## C-axis product of resistivity and mean free path of TiAl (P4/mmm) as a function of pressure

We look for the pressure at which TiAl (P4/mmm) has a c-axis product of resistivity and mean free path of 9.810 ×10⁻¹⁶ Ω m², within 0.010 ×10⁻¹⁶ Ω m². The runs use PBEsol in the unnamed plane-wave code. The calculations are restricted to the settings 0, 2, 4, 6 and 8 GPa.

Starting at 2 GPa gives 10.074 ×10⁻¹⁶ Ω m². The value lies above the target. With only one run, the direction is unknown, so 4 GPa is tried next. It yields 9.892 ×10⁻¹⁶ Ω m². Right direction, too short a step. The next run, at 8 GPa, gives 9.783 ×10⁻¹⁶ Ω m². Target bracketed by 4 GPa and 8 GPa. Next run at 6 GPa: 9.834 ×10⁻¹⁶ Ω m². Result: no setting is within the tolerance. The target 9.810 ×10⁻¹⁶ Ω m² is bracketed by the neighbours 6 GPa and 8 GPa, but both miss it. Closest: 6 GPa, with 9.834 ×10⁻¹⁶ Ω m². Linear estimate for the target: about 6.9 GPa.